For PbTiO3 (P4mm), the question is which strain along [110] under uniaxial stress brings the uniaxial stress to -1.173 GPa, within 0.200 GPa. This is answered by calculations with r2SCAN in VASP 6.6.1. Runs are limited to -1.6, -0.8, +0.8 and +1.6 %, and no intermediate settings are available.

The initial calculation at +1.6 % yields 2.195 GPa.

So far the value is too high. It is known that more stretching needs more tensile stress. The search therefore moves to +0.8 %, which gives 1.107 GPa.

Drawing a straight line through the two most recent points gives about -0.88 % for the target. The closest setting we can use is -0.8 %, and it yields -1.068 GPa.

The result is within the tolerance of the target value, so no further runs are needed.